Goal: find which of 10 crystals that contain zirconium has a mean nearest-neighbour distance of 1.9971 Å, within 0.0300 Å. The mean nearest-neighbour distance is calculated for one candidate at a time with MACE-MPA-0 in MACE.

Candidates with their known mean atomic mass:

| candidate | structure | mean atomic mass (u) |
|---|---|---|
| ZrNb3O8 | Pmmm | 41.49 |
| Zr2TiGeO8 | P-4m2 | 35.91 |
| ZrMo2N3 | C2/m | 54.19 |
| ZrHfO4 | P4/mmm | 55.62 |
| ZrWC2 | Pmm2 | 74.77 |
| Zr2TiTaSi4 | Pmm2 | 65.45 |
| Zr2HfTiO8 | Amm2 | 44.73 |
| Zr5Bi3As | P6_3/mcm | 128.66 |
| ZrTiN2 | P-6m2 | 41.78 |
| Zr4Cu3Ir | P4/mmm | 93.47 |

Among crystals that contain zirconium, a higher mean atomic mass has mostly gone with a larger mean nearest-neighbour distance in earlier results, so that guides which candidate to try.

Zr5Bi3As is calculated first and gives 2.9005 Å. The value lies above the target. A lower mean atomic mass is called for, and ZrMo2N3, at 54.19 u, gives 2.1502 Å. Following a straight line through the last two results, a mean atomic mass of about 38.99 u should fit. ZrNb3O8, with 41.49 u, is the nearest remaining and gives 2.0554 Å. Since the value is too high, Zr2TiGeO8 is tried next for its lower mean atomic mass of 35.91 u. It gives 1.9778 Å. Close enough to 1.9971 Å, so this crystal is the one looked for.